Out of 10 crystals of space group F-43m, one with a maximum atomic spin moment of 2.8 μB is wanted, within 0.1 μB. The maximum atomic spin moment of each candidate is calculated separately, with PBE in GPAW 26.7.0. The structures used here come from an earlier relaxation with PBEsol.

The table below lists the density of states near the Fermi level of every candidate, taken from earlier calculations.

```
candidate  DOS within 0.2 eV of the Fermi level (states/eV per atom)
Co4WMo                                                         1.664
CoCuAgSn                                                       0.674
MnAlFeCo                                                       0.982
LaScFe4                                                        1.100
FeCoNi2                                                        1.051
TaCo4W                                                         1.610
AlCo4W                                                         1.322
MnAlFePt                                                       0.558
TaVCo4                                                         1.756
Fe2NiSi                                                        0.955
```

Since earlier results for crystals of space group F-43m mostly pair a higher density of states near the Fermi level with a smaller maximum atomic spin moment, the density of states near the Fermi level of each candidate serves as a guide to its maximum atomic spin moment. The first candidate is Fe2NiSi, and its maximum atomic spin moment comes out at 2.5 μB. This is too low, so the next candidate has a lower density of states near the Fermi level: CoCuAgSn, whose density of states near the Fermi level is 0.674 states/eV per atom. It gives 0.7 μB. Against expectation, CoCuAgSn lies further from the target. The density of states near the Fermi level alone does not decide the outcome, so the search goes on. Since the value is too low, the next choice is MnAlFePt, with a lower density of states near the Fermi level of 0.558 states/eV per atom. The result is 2.9 μB. This crystal meets the requirement, and the search ends here.